Among 8 crystals that contain tin, one with a band gap of 2.338 eV within 0.100 eV is the goal. We compute the band gap candidate by candidate with r2SCAN in VASP 6.6.1. The structures we use had previously been relaxed with a different method, PBE.

Each candidate's mean atomic mass is known in advance, as the following table shows.

| candidate | structure | mean atomic mass (u) |
|---|---|---|
| Mn3Cu3Sn2 | P-6m2 | 74 |
| Sn2Pb2SeS3 | R3m | 103 |
| SnS2 | I-42d | 61 |
| Ge3SnSe4 | Cmmm | 82 |
| Ge3Sn2C3 | P3m1 | 61 |
| Ba2TiSnO6 | Fm-3m | 54 |
| SiSnS4 | I-4 | 46 |
| RuSnPb2O6 | P4/mmm | 73 |

Earlier results for crystals that contain tin show that those with a higher mean atomic mass mostly have a smaller band gap, and this guides the choice of the next candidate.

1. A calculation for Ba2TiSnO6, the first candidate, yields 3.013 eV.
2. The value lies above the target, and SnS2, with a higher mean atomic mass of 61 u, comes next. The calculation yields 2.313 eV.

With 2.313 eV, SnS2 meets the target after two runs.